For Ti2N (rutile), the strain along [110] under uniaxial stress is varied until the Drude plasma energy comes to 3.89 eV within 0.01 eV. Runs use the unnamed code with r2SCAN. Only the settings 0, +0.8, +1.6 and +2.4 % are available for runs.

At 0 %, the first calculation gives 3.97 eV. Result of the first run, at the edge of the range: too high. The search therefore moves to the only side left and runs +1.6 %, obtaining 3.84 eV. From a straight line through the last two results, the target lies near +0.98 %. At +0.8 %, the closest available setting, the result is 3.89 eV. That is close enough to 3.89 eV, and no further runs are made.